Among 12 crystals that contain gallium, which one has a density of 5.11 g/cm³ (within 0.06 g/cm³)? We compute candidates singly with PET-OMAD-S in UPET. The table below lists the known mean atomic mass of each candidate.

| candidate | structure | mean atomic mass (u) |
|---|---|---|
| GaCd2AgS4 | Pmn2_1 | 66.3 |
| Ga3InP4 | R3m | 56.0 |
| VGaC2 | Cm | 36.2 |
| AlGa4P5 | R3m | 46.1 |
| Ga2In2SbAs3 | Amm2 | 89.5 |
| YGa2 | P6/mmm | 76.1 |
| ZnAlGaO4 | Imma | 32.3 |
| Ca3Ga3Ge2SnH3 | R3 | 49.7 |
| AlGaIn2Se6 | P-6m2 | 80.0 |
| Sc3GaC | Pm-3m | 43.3 |
| AlGaInBiSb4 | Ama2 | 113.4 |
| RbGaSbH | P3m1 | 69.5 |

To choose candidates, we use a trend from earlier results: among crystals that contain gallium, a higher mean atomic mass mostly comes with a higher density.

AlGaInBiSb4 comes first. Its density is 5.63 g/cm³. The value lies above the target, so the next candidate has a lower mean atomic mass: Ga2In2SbAs3 at 89.5 u, giving 5.52 g/cm³. That is too high, so we take a crystal with a lower mean atomic mass: YGa2, with 76.1 u. It gives 6.26 g/cm³. This result for YGa2 departs from the target despite its mean atomic mass, so the rule of thumb has limits. The search goes on. Since the value is too high, we choose VGaC2, with a lower mean atomic mass of 36.2 u, and obtain 5.07 g/cm³. With this the target 5.11 g/cm³ is reached, and this crystal is our answer. The search uses four runs.